Among 10 crystals of space group Pmm2, we seek one with a density of states near the Fermi level of 0.205 states/eV per atom to within 0.030 states/eV per atom, calculating the density of states near the Fermi level with PW91 in SIESTA 5.4.2 for one candidate at a time. The crystal structures had previously been relaxed with PBEsol.

For each candidate, the mean atomic mass is available in advance and is shown below.

```
candidate,mean atomic mass (u)
Ga4BiAs3,89
AlBPN,21
ZrTaSiGe,93
Ti3WSi4,55
ZrHfSiGe,93
CoAg3,96
VMnNi6,57
AlIn3Sb2N2,80
AlBAsN,32
Co5Re3,107
```

Previous results for crystals of space group Pmm2 reveal a positive correlation: those with a higher mean atomic mass mostly exhibit a higher density of states near the Fermi level. This informs the order of evaluation.

The initial calculation, for Ti3WSi4, returns a density of states near the Fermi level of 0.483 states/eV per atom. The result is above the target, so AlBAsN, with a lower mean atomic mass of 32 u, is calculated next and gives 0.204 states/eV per atom. This crystal therefore meets the criterion of 0.205 states/eV per atom, and the search concludes after two runs.